Locating the biaxial strain in the (001) plane at which SnPbTeSe (P4/mmm) attains a prescribed mean nearest-neighbour distance

We ask what biaxial strain in the (001) plane brings the mean nearest-neighbour distance of SnPbTeSe (P4/mmm) to 3.1392 Å, allowing a deviation of 0.0010 Å. The answer is sought through calculations with PBE in Quantum ESPRESSO. Runs are possible at no settings other than 0, +1.2, +2.4 and +3.6 %, so the question can be answered only to within the spacing of this set.

The first run, at +1.2 %, gives 3.1476 Å. The value is above the target, and a single run leaves open which way to go. A further run is therefore made at +3.6 %, with the result 3.1356 Å.

The last two runs, joined by a straight line, suggest that the target is reached at about +2.9 %. We therefore take +2.4 %, the nearest setting, and obtain 3.1418 Å. The search ends without a setting that meets the tolerance. The neighbouring settings +2.4 % and +3.6 % give results on either side of 3.1392 Å, but neither lies close enough to it. The nearer of the two is +2.4 %, with 3.1418 Å, and a straight line between the two results reaches 3.1392 Å at about +2.9 %.

All of these calculations are gathered in the table that follows, in the order in which they were performed.

```
strain (%)	mean nearest-neighbour distance (Å)
1.2	3.1476
3.6	3.1356
2.4	3.1418
```